# Which of the crystals of space group R-3m has the wanted minimum direct gap

The minimum direct gap is to be 6.288 eV, within 0.200 eV, for one of 9 crystals of space group R-3m. Candidates are calculated singly with G0W0@PBE, using VASP 6.6.1. Before these calculations, the structures were relaxed with PBE+D3(BJ). The candidates are listed below with their mean atomic mass, which is known beforehand.

| candidate | mean atomic mass (u) |
|---|---|
| Sb2S3 | 67.9 |
| Bi2Se3 | 131.0 |
| MgI2 | 92.7 |
| ZnCl2 | 45.4 |
| Sb2TeSe2 | 105.8 |
| CdCl2 | 61.1 |
| Bi2S3 | 102.8 |
| As2S3 | 49.2 |
| MgCl2 | 31.7 |

In earlier results for crystals of space group R-3m, the mean atomic mass and minimum direct gap mostly move in opposite directions, a higher mean atomic mass going with a smaller minimum direct gap. This shapes the choice.

Starting with MgCl2, the calculated minimum direct gap is 8.138 eV. Too high. We therefore take As2S3, whose mean atomic mass is higher (49.2 u), and obtain 0.972 eV. A straight line through the last two results puts the target at a mean atomic mass of about 36.2 u. Of those left, ZnCl2 is nearest (45.4 u) and gives 6.372 eV. This crystal therefore meets the requirement, which ends the search.